We are looking for a crystal among 10 single layers whose work function is 6.4 eV, give or take 0.1 eV. Each candidate is calculated separately with WC in SIESTA 5.4.2.

For each candidate, the mean nearest-neighbour distance is known from previous calculations:

```
candidate	mean nearest-neighbour distance (Å)
FeBr2	2.589
TiSe2	2.557
HfTaSe2S2	2.523
YCl	2.745
FeClO	2.071
FeI2	2.795
ReSeS	2.451
ZrSnTe4	2.908
FeCl2	2.439
CoNiO4	1.864
```

Among single layers, a larger mean nearest-neighbour distance mostly goes with a smaller work function, according to earlier results. That helps us decide which candidate to try.

First we calculate HfTaSe2S2 and get 5.1 eV. Too low. We pick CoNiO4, whose mean nearest-neighbour distance is smaller at 1.864 Å, and obtain 7.8 eV. We are above the target. The next crystal, ReSeS, has a larger mean nearest-neighbour distance (2.451 Å) and gives 4.3 eV. A straight line through the last two results puts the target at a mean nearest-neighbour distance of about 2.099 Å. Among the remaining candidates, FeClO comes nearest (2.071 Å), and it gives 6.4 eV. Its value is close enough to 6.4 eV, which makes it the crystal we wanted. The search took four runs.